# Dependence of the density of Cd3SeS2 (Cm) on share of S replaced by Te

We sought the share of S replaced by Te at which the density of Cd3SeS2 (Cm) reaches 5.398 g/cm³, within 0.030 g/cm³, using SevenNet-l3i5 calculations in SevenNet 0.13.0. Runs can be performed at 0, 25, 50, 75 and 100 %, and at no other setting.

The starting point was 0 %, which gave 4.843 g/cm³.

Starting at the limit of the range, the first run gave too low a value. The remaining settings all lie on one side of it. Of these, 25 % comes next. Its run gives 5.045 g/cm³.

A straight line through the last two runs reaches the target at about 69 %. The nearest available setting is 75 %, which gave 5.333 g/cm³.

The last run approached the target but did not reach it. The next run, further along at 100 %, yielded 5.418 g/cm³.

This lies within the tolerance of the target value. No further runs are needed.